**Finding the biaxial strain in the (010) plane that gives SnBr2F2 (Cmmm) a target density**

The question here is at which biaxial strain in the (010) plane the density of SnBr2F2 (Cmmm) reaches 3.89 g/cm³, within 0.02 g/cm³. We answer it with r2SCAN+D3(BJ) calculations in the unnamed plane-wave code. The settings available for a run are -2.4, -1.2, 0, +1.2 and +2.4 %, and nothing in between.

At 0 %, the first calculation comes out at 3.81 g/cm³. The result so far is too low. Since stretching a crystal usually lowers its density, the next run moves to -1.2 %, which gives 3.89 g/cm³. This meets the target within the tolerance. The search took two runs in total.